Our aim was to locate the biaxial strain in the (001) plane at which YB6 (Pm-3m) has a volume per atom of 10.21 Å³, allowing a deviation of 0.06 Å³, and we did this through a series of r2SCAN calculations in VASP. The calculations could only be carried out at 0, +1.5, +3 and +4.5 %, so the answer has to be read from these settings.

Our starting point was 0 %, where the calculation gave 9.78 Å³. The value obtained so far was too low, and since stretching a crystal usually gives it more volume, the search moved to +1.5 %, which gave 10.05 Å³. From a linear estimate based on the last two runs we expected the target at about +2.4 %, so we ran at +3 %, the closest setting available, and obtained 10.33 Å³. With the neighbouring settings +1.5 % and +3 % bracketing the target of 10.21 Å³ but neither result within the tolerance, the search concluded without success. Of the two, +3 % came nearest, at 10.33 Å³. Linear interpolation between them gives an estimate of about +2.4 %.